Finding a crystal with a set density among crystals that contain nitrogen

For 14 crystals that contain nitrogen, PET-OMAD-S calculations in UPET determine the density one crystal at a time until one matches 6.65 g/cm³ within 0.30 g/cm³.

The mean atomic mass is available in advance for every candidate and appears in the table below.

\begin{tabular}{lr}
\hline
candidate & mean atomic mass (u) \\
\hline
CuAsN2 (I-42d) & 41.62 \\
ScAl2InN4 (Pmm2) & 33.72 \\
Sc4InB2N7 (Cm) & 29.59 \\
ScGaN2 (C2/m) & 35.67 \\
Ga2InAs2N (P3m1) & 69.69 \\
Ga2InN3 (I-4m2) & 49.38 \\
InN (rock salt) & 64.41 \\
TiMoCN (P4/mmm) & 42.46 \\
Al2GaPN2 (P3m1) & 30.45 \\
B4AsN3 (P-43m) & 20.02 \\
Zr6CN5 (C2/m) & 52.45 \\
TaNbN (P4/nmm) & 95.95 \\
TaMoN (I-4m2) & 96.97 \\
Hf2MoN3 (P-3m1) & 82.49 \\
\hline
\end{tabular}

Among crystals that contain nitrogen, a higher mean atomic mass mostly goes with a higher density, according to earlier results. The search uses this to pick candidates. First, we calculate ScGaN2 and obtain 5.72 g/cm³. To raise the value, the next candidate is CuAsN2, with a higher mean atomic mass of 41.62 u. It gives 6.19 g/cm³. A linear estimate from the last two results places the target near a mean atomic mass of 47.44 u. The closest remaining candidate is Ga2InN3, at 49.38 u, which yields 6.48 g/cm³. This crystal reaches the target of 6.65 g/cm³ within the tolerance, and the search stops.